We look for the biaxial strain in the (0001) plane at which HfS2 (CdI2 type) has a volume per atom of 21.700 Å³, within 0.030 Å³. The runs use PBE+D3(BJ) in VASP. The search is limited to -1, -0.5, 0, +0.5 and +1 %. Runs at other settings are not possible.

We start at 0 %. The result is 21.513 Å³.
Because stretching a crystal usually gives it more volume, a result that is too low calls for a move toward +1 %. That run gives 21.860 Å³.
A linear estimate from the last two runs points to about +0.54 %. We run the nearest setting, +0.5 %, and get 21.687 Å³.
This lies within the tolerance of the target. The search took three runs.